Among 16 crystals of space group C2/m, we looked for one with a longitudinal speed of sound of 2.84 km/s, allowing 0.20 km/s, and evaluated the candidates one by one with SevenNet-l3i5+D3(BJ) in SevenNet 0.13.0. Earlier calculations provide the mean nearest-neighbour distance for the candidates, as summarised in the table.

| candidate | mean nearest-neighbour distance (Å) |
|---|---|
| Hg3Sb2S2Cl8 | 2.5207 |
| YSc2In2N5 | 2.2699 |
| YInN2 | 2.3141 |
| ScGaCu2O4 | 1.8921 |
| In4GeO8 | 2.0202 |
| LaMg2TaO6 | 2.0116 |
| Mg2In2O5 | 2.0820 |
| Sb4Te3Se3 | 2.8851 |
| LaTaPb2O6 | 2.1413 |
| AlInCu2O4 | 1.8984 |
| MgTiO3 | 1.8988 |
| Na3Ag2Cl5 | 2.7686 |
| Mg3Bi2S2Cl8 | 2.6018 |
| ScAlCu2O4 | 1.8840 |
| Li2YBiS4 | 2.6786 |
| Sc4GeO8 | 1.9799 |

Among crystals of space group C2/m, a larger mean nearest-neighbour distance has mostly gone with a lower longitudinal speed of sound in earlier results, and this guides which candidate to try.

We started with MgTiO3, which gives 7.94 km/s. Since the result is too high, we chose Sb4Te3Se3, whose mean nearest-neighbour distance is larger at 2.8851 Å, and obtained 2.96 km/s. The target, 2.84 km/s, is thus matched within the tolerance, and the search ends with this crystal after two runs.